The aim was to find the pressure at which the lattice parameter a of YAs (rock salt) reached 5.741 Å within 0.006 Å. This was determined from PBE calculations in Quantum ESPRESSO 7.5. The grid of settings comprised 0, 1.5, 3 and 4.5 GPa only.

The initial setting was 1.5 GPa, giving 5.789 Å. Because pressure usually shortens the lattice parameters, and the result up to that point was too high, 3 GPa was chosen next. It gave 5.755 Å. The value had moved towards the target without reaching it, so the search continued in the same direction at 4.5 GPa, giving 5.724 Å. No available setting reproduced the target of 5.741 Å within the tolerance. It lay between the results for the neighbouring settings 3 GPa and 4.5 GPa. The better of these was 3 GPa, with 5.755 Å, and a straight line through both results crossed the target at approximately 3.7 GPa.